For Ba6GaBiO2 (P4/mmm), the share of Ba replaced by Sr is varied until the calculated volume per atom equals 30.708 Å³ within 0.300 Å³. All runs use r2SCAN+rVV10 in the unnamed plane-wave code. Calculations are available only at the settings 0, 16.7, 50, 83.3 and 100 %.

The initial run is made at 83.3 % and gives 27.428 Å³. The first result falls short of the target. To learn which way the value changes, a second run is made at 50 %, and it yields 29.026 Å³.

A linear estimate from the last two results places the target near 15 %. The closest setting that can be used is 16.7 %, and it yields 30.902 Å³. This meets the target of 30.708 Å³ within the tolerance, and the search concludes after three runs.